The goal is a volume per atom of 20.7 Å³, within 0.6 Å³. The candidates are 13 crystals that contain aluminium. We compute them one by one using PBE in VASP.

Before any run, we have the mean atomic mass of each candidate. It is listed below.

```
candidate   structure  mean atomic mass (u)
PrAl3Mo2       P222_1                 68.96
AlH6             P4mm                  4.72
AlN               P-1                 20.49
AlN              Imm2                 20.49
AlGa5As6         P3m1                 68.76
Al3H8           P-3m1                  8.09
Al3Pt2          P-3m1                 94.22
AlTe2          P4/mmm                 94.06
Mg2Al        P6_3/mmc                 25.20
Al4Ga3          F-43m                 45.30
Zr11Al6Si6       Amm2                 57.99
Al2Ga3P5        I-4m2                 41.80
Al4Cl              P1                 28.68
```

For crystals that contain aluminium, a higher mean atomic mass mostly goes with a larger volume per atom. That is what earlier results show. So it guides which candidate we pick.

1. Take Al4Ga3 first. It gives 27.3 Å³.
2. The result is too high, so the next mean atomic mass should be lower. Al3H8 has 8.09 u. It gives 9.4 Å³.
3. The last two results define a straight line. That line reaches the target near a mean atomic mass of 31.58 u. So we take Al4Cl, at 28.68 u, and get 22.2 Å³.
4. A linear estimate from the last two points says the mean atomic mass should be about 26.27 u. The closest remaining candidate is Mg2Al, with 25.20 u. Its result is 20.5 Å³.

That result falls inside the tolerance. The search ends here with this crystal, after four runs.